Calculations with PBE in VASP 6.6.1 determine at which thickness of a film with (110) faces the electron affinity of SiTe2 (I-42d) reaches 4.10 eV, to within 0.02 eV. The crystal structures were relaxed beforehand with PBEsol. Only the settings 6.7, 11.1, 15.5 and 20 Å can be computed.

Starting at 11.1 Å, the value is 4.45 eV. One run cannot show the direction for a value above the target. A run at 15.5 Å is added and gives 4.46 eV. The direction was wrong. At 6.7 Å, on the other side, the value is 4.10 eV. With 4.10 eV at 6.7 Å, the target is met after three runs.

The complete list of runs, in the sequence they were carried out, is given here.

| thickness (Å) | electron affinity (eV) |
|---|---|
| 11.1 | 4.45 |
| 15.5 | 4.46 |
| 6.7 | 4.10 |